The aim is to find the biaxial strain in the (001) plane at which the volume per atom of KNaNiF4 (I4mm) reaches 14.331 Å³, within 0.010 Å³. This is determined by calculations with CHGNet 0.3.0 in the chgnet package. Results may be obtained at -1.5, -1, -0.5 and 0 %, but not at intermediate or other settings.

The search begins at -0.5 %, where the result is 14.518 Å³.

At this stage the result was too high. It is known that stretching a crystal usually gives it more volume. Accordingly, the search moved to -1.5 %, where the calculated value was 14.326 Å³. This satisfies the tolerance. In total the search comprised two runs.